Target mean nearest-neighbour distance of GaIn6P7 (R3m): scan over biaxial strain in the (0001) plane

Calculations with GFN1-xTB in tblite 0.8.0 were used to find the biaxial strain in the (0001) plane giving GaIn6P7 (R3m) a mean nearest-neighbour distance of 2.530 Å, within 0.001 Å. No runs were possible between or beyond the listed settings, which were -2.4, -1.6, -0.8 and 0 %.

The first run, at 0 %, gave 2.545 Å. Because stretching a crystal usually moves its atoms apart and the value so far was too high, the setting -1.6 % was tried next. It gave 2.530 Å. This was close enough to 2.530 Å, and the search was closed after two runs.